# Finding a crystal with a chosen band gap among crystals of space group Cm

The task is to find, among 13 crystals of space group Cm, one whose band gap is 2.9 eV to within 0.1 eV. Each candidate is calculated in turn with WC in GPAW 26.7.0. The structures were not relaxed with the same method: that step was done earlier with PBE.

To guide the search, we use the mean atomic mass of each candidate, which is already available:

| candidate | mean atomic mass (u) |
|---|---|
| AlGa3In2N6 | 46 |
| Pd3Pt5Si4Ge4 | 106 |
| SiGeN2O | 29 |
| AlGa4P5 | 46 |
| Ga2InN3 | 49 |
| Cd6Te5S | 112 |
| MgZrO3 | 33 |
| TaNb2N3 | 68 |
| SrZrO3 | 45 |
| Ga2InP3 | 58 |
| Ge2Bi2Te4S | 123 |
| HfIn2GeO7 | 54 |
| In8SbP7 | 79 |

We can be guided by a trend seen before in crystals of space group Cm: those with a higher mean atomic mass mostly have a smaller band gap.

1. A calculation for AlGa4P5 comes first and yields 1.5 eV.
2. Since the value is too low, we look for a lower mean atomic mass. SiGeN2O, at 29 u, gives 3.4 eV.
3. The linear estimate from the last two results is a mean atomic mass of about 33 u. We take MgZrO3, whose mean atomic mass of 33 u is nearest, and obtain 3.0 eV.

This is the crystal we were looking for, so the search ends after three runs.